We wish to know the pressure at which the Fermi velocity of LiZn (R-3m) comes to 9.86 ×10⁵ m/s, give or take 0.02 ×10⁵ m/s. Calculations with PBEsol, carried out in VASP, will settle the question. The settings at which a run can be made are 0, 1.5, 3 and 6 GPa, and none besides.

A first calculation at 6 GPa yields 9.91 ×10⁵ m/s.

The opening run, at an extreme setting, gave too high a value. That leaves settings on a single side. Next is 1.5 GPa, with a result of 9.78 ×10⁵ m/s.

A linear estimate from the last two runs puts the target at roughly 4.3 GPa. The nearest setting we can use is 3 GPa, and there the result is 9.83 ×10⁵ m/s.

Between 3 GPa and 6 GPa there are no further settings, and although their results straddle 9.86 ×10⁵ m/s, neither is close enough. We report 3 GPa as the closest, at 9.83 ×10⁵ m/s. Drawing a straight line between the two results, the target would be met at about 4.1 GPa.